Search over biaxial strain in the (100) plane for a chosen volume per atom of FeCo2Ni (P4/mmm)

This section searches for the biaxial strain in the (100) plane at which FeCo2Ni (P4/mmm) has a volume per atom of 10.600 Å³, within 0.008 Å³. The runs use PBEsol in VASP 6.6.1. At present, the runs are limited to -1, -0.5, 0, +0.5 and +1 %.

Starting at 0 % gives a value of 10.563 Å³. It is known that stretching a crystal usually gives it more volume. With the current value too low, the next setting is +1 %, and it gives 10.640 Å³. Following a straight line through the last two points, the target should be reached near +0.48 %. At +0.5 %, the closest available setting, the result is 10.602 Å³. Since this lies within the tolerance of the target, no further runs are needed.